The aim is to find which of 17 crystals of space group R3m has a maximum zone-centre phonon frequency without LO shift of 235.69 cm⁻¹, within 20.00 cm⁻¹. The maximum zone-centre phonon frequency without LO shift is calculated with PET-MAD-S 1.6 in UPET, one candidate at a time. The table lists the volume per atom of the candidates, taken from earlier calculations.

| candidate | volume per atom (Å³) |
|---|---|
| Ga4InSb4As | 28.870 |
| HfSi4Ge4C | 19.751 |
| MgCdS2 | 23.995 |
| AlGaSbP | 24.483 |
| ZrSiC2 | 13.412 |
| TaWCN | 10.759 |
| Mg5Te3Se2 | 30.617 |
| ZnCdTe2 | 31.749 |
| GaIn4Sb2As3 | 29.861 |
| Si7Pb3 | 25.985 |
| Sr2ZnPt | 33.325 |
| Sr2HgPt | 36.440 |
| Al3In2As2P3 | 23.515 |
| Si3Ge7 | 21.990 |
| GaBAs2 | 18.007 |
| Hf2Nb2VC5 | 11.267 |
| Al7Sb2As4P | 24.346 |

In crystals of space group R3m, earlier results link a larger volume per atom mostly to a lower maximum zone-centre phonon frequency without LO shift. This trend guides which candidate comes next.

The first candidate is TaWCN, with a maximum zone-centre phonon frequency without LO shift of 727.17 cm⁻¹. The value is above the target. A candidate with a larger volume per atom, Ga4InSb4As at 28.870 Å³, gives 251.47 cm⁻¹. The result meets the target of 235.69 cm⁻¹ within tolerance, and the search ends with this crystal after two runs.